Which of 11 crystals that contain fluorine has a minimum direct gap of 6.455 eV, within a tolerance of 0.200 eV? To answer this, the minimum direct gap is computed for each candidate in turn with r2SCAN in VASP. Structural relaxation preceded these calculations and was performed with PBE. The following table lists the candidates together with their mean atomic mass, which is already known.

| candidate | structure | mean atomic mass (u) |
|---|---|---|
| HfZnF6 | Fm-3m | 44.7 |
| Na5LiF6 | P-3m1 | 19.7 |
| NaBF4 | Cmcm | 18.3 |
| CaMgF4 | Cmcm | 23.4 |
| TlF | rock salt | 111.7 |
| SnF2 | P4_12_12 | 52.2 |
| Ca3Br4F2 | I4/mmm | 53.1 |
| BaF2 | fluorite | 58.4 |
| MgSbF5 | P2_1/c | 34.4 |
| Cd3Br4F2 | I4/mmm | 77.2 |
| KNbF6 | P4_2/mcm | 30.7 |

Earlier results for crystals that contain fluorine show that those with a higher mean atomic mass mostly have a smaller minimum direct gap, and this tendency guides the choice of candidates.

Starting with Ca3Br4F2, the calculated minimum direct gap amounts to 4.636 eV. As the result is too low, CaMgF4 is chosen next, its mean atomic mass of 23.4 u being lower. It produces 6.483 eV. With this value the search is complete, as this crystal meets the requirement.